**Searching crystals that contain silicon for a target effective hole mass**

Which of these 10 crystals that contain silicon comes to an effective hole mass of 1.389 mₑ, within 0.100 mₑ? Each is calculated in turn with r2SCAN using the unnamed code. The table lists the minimum direct gap of every candidate, taken from earlier calculations.

| candidate | structure | minimum direct gap (eV) |
|---|---|---|
| ZrSi5N8 | R-3m | 2.162 |
| LuSiO | R-3m | 1.278 |
| Si2Ge3SnN8 | Pm | 2.788 |
| Si5GeSn2 | Cmm2 | 0.401 |
| SiC3O8 | C2 | 7.598 |
| ZnSiN2 | Pna2_1 | 4.153 |
| Si7Ge3 | R3m | 1.460 |
| TiSi2O6 | C2 | 4.862 |
| ScGaSiGeO7 | P1 | 4.660 |
| SiC | wurtzite | 4.476 |

Within crystals that contain silicon, earlier results link a larger minimum direct gap to a larger effective hole mass in most cases. This points the search to the next candidate.

The calculation for TiSi2O6, the first candidate, gives 2.760 mₑ. Since the value exceeds the target, ZrSi5N8 follows, with a smaller minimum direct gap of 2.162 eV. It yields 0.653 mₑ. A straight line through the last two results puts the target at a minimum direct gap of about 3.105 eV. Of the remaining candidates, Si2Ge3SnN8 comes nearest, with 2.788 eV, and it gives 1.427 mₑ. Its value matches the target of 1.389 mₑ within the tolerance, so this is the crystal the search looked for.